The question is at which shear strain between [010] and [100] the effective hole mass of Pb3IF5 (Cmc2_1) equals 1.61 mₑ, to within 0.01 mₑ. It is answered by r2SCAN calculations carried out in VASP. Runs are available only at the following settings: 0, +1.2, +2.4 and +3.6 %.

The first run is made at 0 % and gives 1.64 mₑ.

The first run used a setting at one end of the available range and gave a value above the target. Only settings on one side remain. The next run uses +1.2 % and gives 1.61 mₑ. This meets the target: at +1.2 % the value is 1.61 mₑ. The search used two runs.